## Finding a target surface energy among films with (10-10) faces

We look among 10 films with (10-10) faces for one with a surface energy of 1.747 J/m², within 0.050 J/m². The surface energy is calculated with PET-OMAD-S in UPET, one candidate after another. We begin from the mean nearest-neighbour distance of the candidates, taken from earlier calculations and given in the table that follows.

| candidate | crystal structure | film | mean nearest-neighbour distance (Å) |
|---|---|---|---|
| AlP(10-10) | wurtzite | 13.4 Å | 2.332 |
| GaN(10-10) | wurtzite | 11.0 Å | 1.894 |
| InCuO2(10-10) | R-3m | 3.9 Å | 1.860 |
| Na2AgSn(10-10) | P6_3/mmc | 8.4 Å | 2.920 |
| Al3Cu(10-10) | P-3m1 | 4.8 Å | 2.536 |
| ZnSe(10-10) | wurtzite | 6.9 Å | 2.368 |
| ZnHgSe2(10-10) | P6_3mc | 7.3 Å | 2.442 |
| Zr3HfNb2C3N3(10-10) | P31m | 14.3 Å | 2.172 |
| Na3Bi(10-10) | P6_3/mmc | 9.4 Å | 3.024 |
| LiMg2(10-10) | P-3m1 | 5.5 Å | 2.990 |

For films with (10-10) faces, earlier results indicate that the surface energy is mostly lower where the mean nearest-neighbour distance is larger. The choice of candidates follows this trend.

We begin with Na3Bi(10-10), whose surface energy comes out at 0.570 J/m².

The result lies below the target, and we therefore turn to a crystal with a smaller mean nearest-neighbour distance: ZnHgSe2(10-10), whose mean nearest-neighbour distance is 2.442 Å. It gives 0.284 J/m².

Here the rule of thumb fails, since ZnHgSe2(10-10) lies further from the target than before. Other factors besides the mean nearest-neighbour distance play a part, and the search continues. Since the value is too low, we choose GaN(10-10), which has a smaller mean nearest-neighbour distance of 1.894 Å. The calculation yields 1.714 J/m².

With this value inside the tolerance, the search is complete after three runs, and this crystal is the one sought.